We now use the unnamed code and r2SCAN to find out at what pressure the density of Tl3VSe4 (I-43m) comes to 6.5 g/cm³, allowing a tolerance of 0.1 g/cm³. Only the following settings are available for the runs: -2, 0, 4.2 and 30 GPa.

Starting at 4.2 GPa, we obtain 7.7 g/cm³. At the moment the value is too high. It helps to recall that pressure raises the density. Following this, we choose 0 GPa, and the result is 6.8 g/cm³.

If we draw a straight line through the last two results, it meets the target at roughly −1.4 GPa. We therefore run at −2 GPa, the closest available setting, and get 6.1 g/cm³. The search stops here without a setting that works. For −2 GPa and 0 GPa, which sit side by side among the available settings, the results lie either side of 6.5 g/cm³ but both fall outside the tolerance. The better of the two is 0 GPa, at 6.8 g/cm³. A straight line between them crosses the target at about −0.9 GPa.

Here, in order, is the full list of runs that we have just worked through.

```
pressure (GPa)  density (g/cm³)
4.2                         7.7
0                           6.8
−2                          6.1
```